**Screening crystals that contain carbon for a target minimum direct gap**

Question: which of 8 crystals that contain carbon reaches a minimum direct gap of 3.097 eV, to within 0.200 eV? Candidates are run one after another with LDA in VASP 6.6.1. These calculations start from structures that were relaxed with PBEsol beforehand.

We already have the mean atomic mass for all candidates, as shown here:

```
candidate      mean atomic mass (u)
ZrSiC2 (R3m)                   35.8
Sn3CO8 (C2)                    41.3
MgCO3 (R-3c)                   16.9
NiCO3 (R-3c)                   23.7
HfSi4C5 (R3m)                  35.1
Si3CO8 (C2)                    18.7
Ge3CO8 (C2)                    29.8
Si2CO6 (C2)                    18.2
```

Earlier results for crystals that contain carbon show that those with a higher mean atomic mass mostly have a smaller minimum direct gap. This helps decide which candidate to try next.

1. We start with ZrSiC2, which gives 0.951 eV.
2. The result is below the target, so the next candidate should have a lower mean atomic mass. Ge3CO8, with 29.8 u, comes out at 3.359 eV.
3. That is too high, so next comes a crystal with a higher mean atomic mass: HfSi4C5, at 35.1 u. It gives 1.311 eV.

This search comes up empty. The results from three runs and the selection rule put the wanted mean atomic mass between 29.8 u and 35.1 u, and no remaining candidate has a value in that span. For reference, the closest was Ge3CO8 at 3.359 eV.